Screening point defects in crystals that contain carbon by change in volume per atom

Among 12 point defects in crystals that contain carbon, we want the one that reaches a change in volume per atom of 2.5 %, within 0.1 %. We compute the change in volume per atom with r2SCAN+SOC in the unnamed code, one crystal after another. Earlier calculations tell us the distance to the site's neighbours of all the candidates. Let us write them down.

```
candidate	crystal structure	defect	mean distance to neighbours (Å)
WSi4C5	R3m	V-doped, cell of 40 atoms	1.9650
Zr3TaC4	Pm-3m	Hf-doped, cell of 32 atoms	2.3034
Nb2AlC	P6_3/mmc	25% Cd	3.0990
Ti3WC4	R-3m	Zr-doped, cell of 32 atoms	2.2426
TiC	rock salt	Se-doped, cell of 54 atoms	2.3685
TaC	rock salt	Rh-doped, cell of 32 atoms	2.2342
GaMo2C	P6_3/mmc	V-doped, cell of 32 atoms	2.0222
TaNb2C3	P2/m	Ti-doped, cell of 24 atoms	2.2151
NbC	rock salt	Sc-doped, cell of 32 atoms	2.2627
Ta2GaC	P6_3/mmc	Hg-doped, cell of 32 atoms	2.9965
Y8C3N	R-3m	3.12% Hf	2.2081
Ti10Ga6C	P-31m	3.33% Ta	2.6930
```

If we look at earlier results for point defects in crystals that contain carbon, a larger distance to the site's neighbours mostly comes with a larger change in volume per atom. We choose the next candidate with that in mind.

We begin with Ti10Ga6C with 3.33% Ta and get 0.2 %.

The result is below the target, so we go for a larger distance to the site's neighbours. With Nb2AlC with 25% Cd, at 3.0990 Å, we get 2.5 %.

That is the one we want, so we stop the search after two runs.